The question here is which biaxial strain in the (100) plane gives ZrPtS4 (P2/m) a volume per atom of 20.77 Å³, to within 0.03 Å³. Calculations with rev-vdW-DF2, run in VASP 6.6.1, are used to answer it. We can perform runs at -1, 0, +1 and +2 %, but at no other settings.

The first run, at 0 %, gives 20.33 Å³. Because stretching a crystal usually gives it more volume, a result that is too low tells us which side to search next. The protocol takes +1 % and obtains 20.56 Å³. The last two runs, joined by a straight line, point to roughly +1.9 %. The closest setting that can be used is +2 %, and it yields 20.78 Å³. That is within the tolerance, and no further run is needed.